### Screening crystals that contain scandium by electronic permittivity

Which of the 10 crystals that contain scandium has an electronic permittivity of 5.237, within 0.200, is found by calculating candidates in turn with PBE in Quantum ESPRESSO. The table gives the minimum direct gap of the candidates, taken from earlier calculations.

| candidate | minimum direct gap (eV) |
|---|---|
| ScAs (zinc blende) | 1.569 |
| ScInN2 (Pmmn) | 1.874 |
| NaScF4 (R-3m) | 6.180 |
| ScAlN2 (P-4m2) | 2.943 |
| ScBO3 (R-3c) | 4.167 |
| Sc2O3 (R-3c) | 4.269 |
| ScGaInN3 (P3m1) | 1.577 |
| ScAl3N4 (P-43m) | 3.691 |
| Sc2InN3 (Immm) | 1.647 |
| Sc2GaN3 (Immm) | 1.739 |

Within crystals that contain scandium, earlier results show that candidates with a larger minimum direct gap mostly have a lower electronic permittivity. The next candidate is chosen accordingly.

First candidate: ScInN2, with 9.377.

The value is above the target. The next candidate, Sc2O3, has a larger minimum direct gap of 4.269 eV and yields 4.719.

The linear estimate from the last two results is a minimum direct gap of about 4.003 eV. The closest remaining candidate is ScBO3, at 4.167 eV, which gives 3.893.

Against expectation, ScBO3 moved the result away from the target. The minimum direct gap alone does not determine the outcome. The search goes on. To raise the result, ScAl3N4 is taken next, with a smaller minimum direct gap of 3.691 eV. It gives 5.338.

This is the crystal that was looked for. The search took four runs.